# Screening crystals of three elements for a given formation energy

Using PBEsol in SIESTA 5.4.2, we calculate the formation energy of 8 crystals of three elements one by one until a value of -0.763 eV/atom, within 0.070 eV/atom, is found. The mean atomic mass of each candidate is already known and is listed below.

| candidate | structure | mean atomic mass (u) |
|---|---|---|
| ScAlAs2 | Pnma | 55.45 |
| ScAlAs2 | P4/mmm | 55.45 |
| LiAgF2 | P4/mmm | 38.20 |
| MgWSe4 | P2/c | 87.34 |
| In2SbAs | P3m1 | 106.58 |
| MoSnO4 | Pmn2_1 | 46.44 |
| CuAgSn2 | Pmm2 | 102.21 |
| YIn3O6 | R3 | 52.94 |

The choice of candidates follows a trend from earlier results for crystals of three elements: a higher mean atomic mass mostly comes with a higher formation energy.

In2SbAs is calculated first and gives a formation energy of -0.108 eV/atom. This is above the target, so a crystal with a lower mean atomic mass is next: CuAgSn2, with 102.21 u. It gives 0.188 eV/atom. The result for CuAgSn2 moved away from the target, against the rule of thumb, so the mean atomic mass is not the only factor. The search continues. To lower the result, we select MgWSe4, with a lower mean atomic mass of 87.34 u. Its value is -0.418 eV/atom. The value is too high. We therefore turn to ScAlAs2 (Pnma), whose mean atomic mass is lower at 55.45 u, and obtain -0.766 eV/atom. The search is thus complete after four runs, with this crystal as the result.